**Pressure as a means of setting the mean nearest-neighbour distance of CaSn2PbO6 (Pmm2)**

For CaSn2PbO6 (Pmm2), the question is which pressure brings the mean nearest-neighbour distance to 2.103 Å, within 0.002 Å. This is answered by calculations with r2SCAN in VASP. Runs are limited to 0, 3, 6 and 12 GPa, and no intermediate settings are available.

Starting at 0 GPa, we obtain 2.122 Å. Physically, pressure usually brings the atoms closer together. As the value so far is too high, the next run was made with 6 GPa, which yields 2.104 Å. This lies within the tolerance, and the search is complete after two runs in total.